Which of 14 crystals that contain aluminium has a band gap of 2.9 eV, within 0.1 eV? The band gap is calculated with HSE06 in VASP for one candidate at a time. Prior to the calculations, PBE was used to relax the crystal structures.

For every candidate the mean atomic mass is already known, as listed below.

| candidate | structure | mean atomic mass (u) |
|---|---|---|
| Al2GaInSb4 | Pmm2 | 90.69 |
| Al2In3Sb2As3 | R3m | 86.67 |
| AlSbP2 | P-4m2 | 52.67 |
| ScAlBN3 | P3m1 | 20.79 |
| Al4Bi2SbP | P3m1 | 84.83 |
| Al4B3P7 | Cm | 25.51 |
| AlGaSbAs | Pmm2 | 73.35 |
| MgAlGaO4 | R3m | 26.43 |
| Sc2Al3InN6 | Cm | 30.81 |
| Al6AsP5 | P31m | 32.64 |
| ScAlInN3 | P-3m1 | 38.13 |
| Ga3AlAs4 | Pm | 66.98 |
| Al2GaP2N | I-4m2 | 33.27 |
| Al2GaSbAs2 | Cm | 65.88 |

For crystals that contain aluminium, earlier results indicate that the band gap is mostly smaller where the mean atomic mass is higher. The search uses this as a guide.

Calculated first, MgAlGaO4 gives 4.4 eV. Too high a result calls for a higher mean atomic mass, and AlSbP2, with 52.67 u, gives 0.0 eV. Linear estimation from the last two results suggests a mean atomic mass of about 35.38 u. Nearest among those left is Al2GaP2N, with 33.27 u, which gives 1.1 eV. Since the result is too low, the next candidate has a lower mean atomic mass. This is Sc2Al3InN6, at 30.81 u, and it gives 2.9 eV. The crystal thus meets the target within the tolerance, and the search ended.